# A search over biaxial strain in the (001) plane for a target density of TiNbCo6 (P4/mmm)

Using r2SCAN in VASP, we look for the biaxial strain in the (001) plane at which the density of TiNbCo6 (P4/mmm) comes to 9.080 g/cm³, with a tolerance of 0.010 g/cm³. Only the settings -1.5, -0.75, 0, +0.75 and +1.5 % are open to us for calculations.

The search starts at +0.75 %, where the result is 8.945 g/cm³. So far the result is too low. We know that stretching a crystal usually lowers its density. This points to -0.75 %, which yields 9.079 g/cm³. The result falls within the tolerance, so no further run is needed.